At what share of Sr replaced by Ba does the volume per atom of SrNbO3 (cubic perovskite) come to 13.685 Å³, within 0.050 Å³? Calculations with MACE-MPA-0 in MACE answer this. Results are available solely for 0, 33.3, 66.7 and 100 %.

Initially, at 33.3 %, the value is 13.811 Å³. As the value is too high and the trend unknown, a second run at 66.7 % yields 14.053 Å³. The last step went the wrong way, so 0 %, on the other side, is next, giving 13.571 Å³. Between the neighbouring settings 0 % and 33.3 %, the result passes 13.685 Å³, but neither setting comes within the tolerance. 0 % comes closest, with 13.571 Å³. A linear estimate puts the target at about 16 %.